The aim is to find, among 11 crystals that contain gallium, one with a volume per atom of 11.5 Å³ within 0.6 Å³. Candidates are calculated one at a time with PBE in Quantum ESPRESSO. The table below gives the known mean atomic mass of every candidate.

```json
[
  {"candidate": "Zn2GaInO5", "structure": "P6_3/mmc", "mean atomic mass (u)": 43.9},
  {"candidate": "Sc5Ga2N7", "structure": "R-3m", "mean atomic mass (u)": 33.0},
  {"candidate": "Sc2GaInN4", "structure": "P2/m", "mean atomic mass (u)": 41.3},
  {"candidate": "AlGaWO6", "structure": "P-42_1m", "mean atomic mass (u)": 41.8},
  {"candidate": "AlGaIn2P4", "structure": "P-42m", "mean atomic mass (u)": 56.3},
  {"candidate": "Al3GaSbAs2P", "structure": "Amm2", "mean atomic mass (u)": 56.7},
  {"candidate": "AlGaIn2Se6", "structure": "P-6m2", "mean atomic mass (u)": 80.0},
  {"candidate": "GaIn5P6", "structure": "P3m1", "mean atomic mass (u)": 69.1},
  {"candidate": "GaInAsP", "structure": "Pm", "mean atomic mass (u)": 72.6},
  {"candidate": "Ga2InBi3", "structure": "P3m1", "mean atomic mass (u)": 146.9},
  {"candidate": "HfGaAu", "structure": "P-6m2", "mean atomic mass (u)": 148.4}
]
```

Among crystals that contain gallium, a higher mean atomic mass has in earlier results mostly gone with a larger volume per atom. The search makes use of this.

First, Zn2GaInO5 is calculated, giving 12.2 Å³.

Since the result is too high, Sc2GaInN4 is chosen next for its lower mean atomic mass of 41.3 u. The result is 11.5 Å³.

Sc2GaInN4 meets the target with 11.5 Å³, after two runs.